For Ba2In2O5 (Ima2), the mean nearest-neighbour distance depends on the share of Ba replaced by Sr. Using SevenNet-0 in SevenNet, we search for the share of Ba replaced by Sr that gives 2.2042 Å, within 0.0030 Å. Consider only 0, 25, 50, 75 and 100 %, since runs at any other setting are not possible here.

We begin at 50 % and obtain 2.2154 Å. This is too high. One run does not show which direction lowers the value, so a second run is made at 25 %. It gives 2.2304 Å.

The line through the two most recent results meets the target at roughly 69 %. Rounded to an available setting, this is 75 %, giving 2.2026 Å. This lies within the tolerance, and the search ends.